## Biaxial strain in the (001) plane as a control on the mean nearest-neighbour distance of SrHfNbPbO6 (F-43m)

I sought the biaxial strain in the (001) plane at which the mean nearest-neighbour distance of SrHfNbPbO6 (F-43m) comes to 2.177 Å with a tolerance of 0.001 Å, running PBEsol calculations in VASP at several settings. The available data are limited to the settings -1.5, -1, -0.5 and 0 %.

A first calculation at 0 % yields 2.184 Å.

The search has so far produced a value that is too high. As stretching a crystal usually moves its atoms apart, the setting to try next is −0.5 %. Its result is 2.177 Å. This lies within the tolerance of the target, so I end the search here, after two runs.